For InN (zinc blende), we look for the share of In replaced by Sc that brings the lattice parameter a to 5.057 Å, within 0.008 Å. Each run uses SevenNet-0 in SevenNet. We can only run calculations at 0, 25, 50, 75 and 100 %, so those are the settings we have to work with.

At 50 %, our first calculation gives 4.965 Å. We're below the target, but with a single run we can't tell which direction helps. So we run at 100 % and get 4.897 Å. The last step takes us further off, so we switch sides and run 25 %. It gives 5.015 Å. We move in the right direction, just not far enough. Next comes 0 %, and it gives 5.059 Å. We are within the tolerance now, so we can stop. In total it takes four runs. Reading between the runs, we'd reach exactly 5.057 Å at about 1.1 %.